For ZnCdTe2 (P-4m2), the task is to find the biaxial strain in the (110) plane at which the strain normal to the plane equals 1.4 % to within 0.3 %. The runs below are r2SCAN calculations done in the unnamed code. The set of allowed settings is limited to -2.4, -1.2, +1.2 and +2.4 %.

A first calculation at -2.4 % yields 2.9 %. At this point the value is too high. It is known that a crystal that is stretched in a plane usually gets thinner across it, so the search moves to +1.2 %. The result there is -1.5 %. A straight line through the last two runs reaches the target at about -1.2 %. The nearest available setting is -1.2 %, which gives 1.5 %. Since this is close enough to 1.4 %, the search is complete.